To find out which pressure brought the volume per atom of Rh (fcc) to 13.80 Å³ (within 0.03 Å³), I did a series of calculations in UPET 0.3.1 with PET-OMat-S. I was limited to runs at 0, 4, 8 and 12 GPa, so no intermediate settings were tried.

The first run, at 0 GPa, gave 14.04 Å³.

With the result too high, I used the fact that pressure lowers the volume per atom to pick the side of the next step. 8 GPa gave 13.62 Å³.

From a linear estimate based on the last two runs, the target lay at about 4.6 GPa. I used 4 GPa, the nearest setting available, and got 13.82 Å³.

Since that was close enough to 13.80 Å³, no further runs were needed.